Goal for Sc6GaTe2 (P-62m): find the share of Sc replaced by Zr at which its formation energy reaches -0.8199 eV/atom, within 0.0010 eV/atom. We calculate this with r2SCAN in VASP 6.6.1. The available settings are limited to 0, 16.7, 66.7, 83.3 and 100 %, and the answer must be sought among these.

At 100 % the first run comes out at -0.6992 eV/atom. Since the first run already used an extreme setting and its value was too high, the search can only move one way. 66.7 % is next and gives -0.7575 eV/atom. The linear estimate says about 31 %. We ran the nearest available setting, 16.7 %, and got -0.8172 eV/atom.

The last step went the right way but not far enough, so we went on to 0 %. It gives -0.8200 eV/atom. Close enough to -0.8199 eV/atom, so we're done. Interpolated between runs, exactly -0.8199 eV/atom would come at roughly 0.6 %.

Here are all the runs from above, in the order they were made:

\begin{tabular}{lr}
\hline
share replaced (\%) & formation energy (eV/atom) \\
\hline
100 & -0.6992 \\
66.7 & -0.7575 \\
16.7 & -0.8172 \\
0 & -0.8200 \\
\hline
\end{tabular}